Screening crystals that contain oxygen for a given band gap

Among 9 crystals that contain oxygen, we look for a band gap of 1.2 eV, within 0.1 eV. The band gap of each candidate is calculated in turn, with PBEsol in GPAW 26.7.0.

For each candidate, the formation energy is known from previous calculations. We list these values first.

| candidate | structure | formation energy (eV/atom) |
|---|---|---|
| CoSb2O6 | P4_2/mnm | −1.33 |
| Ti2AlAuO6 | Pmm2 | −2.24 |
| Ba2ZnWO6 | Fm-3m | −2.52 |
| MgSc4ZnO8 | F-43m | −3.17 |
| LaYMgO4 | Aem2 | −3.23 |
| LaTaSn2O6 | Fm-3m | −2.06 |
| HfCdO3 | Cm | −2.45 |
| BaZr2SnO6 | P4/mmm | −2.88 |
| LuVO3 | Imma | −2.86 |

The search is guided by a trend seen in earlier results for crystals that contain oxygen, where a higher formation energy mostly goes with a smaller band gap. The search starts at CoSb2O6, and the band gap we obtain is 0.0 eV. That is too low, so we turn to a crystal with a lower formation energy: LaTaSn2O6, with −2.06 eV/atom. It gives 1.2 eV. That is within the tolerance, so this crystal is the one we wanted.